We seek the strain along [001] under uniaxial stress for which the calculated transverse strain of BeGeP2 (I-42d) equals 0.37 % within 0.08 %. All runs use SCAN in GPAW 26.7.0. Only the settings -3, -1.5, +1.5 and +3 % can be computed.

At +3 %, the starting point, the result is −0.71 %.

The value so far is too low. Since a crystal that is stretched in one direction usually shrinks across it, the next setting is −1.5 %, which gives 0.39 %.

The run at −1.5 % gives 0.39 %, close enough to 0.37 %. The search ends here after two runs.